### Finding the pressure that gives Ba2CaOsO6 (Fm-3m) the wanted density

So, for Ba2CaOsO6 (Fm-3m), we're looking for the pressure where the density comes out at 6.8 g/cm³, within 0.1 g/cm³. Each run is a PBE calculation in VASP 6.6.1. The runs available to us cover 0, 3, 6 and 12 GPa, and nothing in between.

First we try 0 GPa, which gives 6.6 g/cm³. Here is the reasoning. The value is too low, and pressure raises the density. Following that, we pick 3 GPa and get 6.8 g/cm³. So we are within the tolerance of the target and can stop here.